The question here is which biaxial strain in the (0001) plane brings the minimum direct gap of Mo4Se7S (P3m1) to 0.97 eV within 0.01 eV, and we address it with PBE in VASP. The calculations start from structures that had already been relaxed with PBE+D3(BJ). Because the runs could be performed only at -0.5, 0, +0.5 and +1 %, the search for the wanted value is restricted to these settings.

We begin at 0 %, which yields 1.02 eV. Since the value is too high and one point gives no direction, we try -0.5 % next, which yields 1.07 eV. A linear estimate from the last two runs points to about +0.50 %, so we run at +0.5 %, the closest available setting, and obtain 0.97 eV. This lies within the tolerance, so the search ends here.